The task was to find the share of Ga replaced by Sc that brought the mean nearest-neighbour distance of Ga3InO6 (R3) to 2.00 Å, within 0.01 Å. Each run was a MACE-MPA-0 calculation done in MACE. We restricted ourselves to 0, 33.3, 66.7 and 100 %, because no calculations could be carried out at any other setting.

We started at 100 % and got 2.09 Å. We had started at one end of the range, and the result there was already too high. Because no setting lay further out on that side, the search could only continue in the other direction. The next run used 66.7 % and returned 2.04 Å. From the last two points, a straight line gave about 40 % for the target. The nearest available setting was 33.3 %. It gave 2.00 Å. Since this was close enough to the target of 2.00 Å, no further runs were needed.